Among 10 crystals of space group Cm, one with a band gap of 0.505 eV to within 0.100 eV is sought. Candidates are calculated one after another, using HSE06 in VASP 6.6.1. Structural relaxation preceded the calculations and was carried out with PBE+D3(BJ). The mean atomic mass of each candidate is already known and is listed below.

```json
[
  {"candidate": "In3SbSe4S2", "mean atomic mass (u)": 85},
  {"candidate": "AlAgBr2Cl2", "mean atomic mass (u)": 61},
  {"candidate": "WMoSeS3", "mean atomic mass (u)": 76},
  {"candidate": "AlAuBr2Cl2", "mean atomic mass (u)": 76},
  {"candidate": "AlCuBr2Cl2", "mean atomic mass (u)": 54},
  {"candidate": "W2SeS3", "mean atomic mass (u)": 90},
  {"candidate": "In6Te4SeS", "mean atomic mass (u)": 109},
  {"candidate": "Bi6Te4Se3S2", "mean atomic mass (u)": 138},
  {"candidate": "Bi4TeSe4O", "mean atomic mass (u)": 130},
  {"candidate": "In6Se5S", "mean atomic mass (u)": 93}
]
```

The selection relies on a trend seen in earlier results for crystals of space group Cm: a higher mean atomic mass mostly accompanies a smaller band gap.

1. For the first candidate, AlAgBr2Cl2, the band gap comes out as 3.751 eV.
2. The result is too high. The next candidate therefore has a higher mean atomic mass: Bi6Te4Se3S2, at 138 u, which gives 0.551 eV.

This meets the target within the tolerance, and the crystal sought is thus identified.